The aim here is to find the biaxial strain in the (001) plane at which the in-plane stress of SnS (Pnma) reaches 0.60 GPa, to within 0.10 GPa. This was done with calculations using HISS in the unnamed plane-wave code. It should be said that runs could only be carried out at -3, -1.5, +1.5 and +3 %, and no intermediate settings were considered.

The first run, at -1.5 %, gives -0.68 GPa.

It is known that more stretching needs more tensile stress. As the result up to this point was too low, this pointed towards +1.5 %, which gave 0.58 GPa.

Since this is within the tolerance, the search stopped at this point, having taken two runs.